The strain normal to the plane of SrY2CoO5 (Immm) as a function of biaxial strain in the (001) plane, and where it meets the target

At what biaxial strain in the (001) plane does the strain normal to the plane of SrY2CoO5 (Immm) come to -0.61 %, within 0.10 %? Calculations with PET-OMat-S in UPET will settle this. We should keep in mind that runs can only be made at the following settings: -2.4, -1.2, +1.2 and +2.4 %.

A first run at -1.2 % yields 0.71 %. The value so far is too high. Since a crystal that is stretched in a plane usually gets thinner across it, the next setting should lie on the side this indicates, and so we take +2.4 %, which gives -1.52 %. If we draw a straight line through the last two points, it meets the target near +0.9 %. We take +1.2 %, the closest setting we have, and obtain -0.64 %. That meets the tolerance, and we can stop after three runs.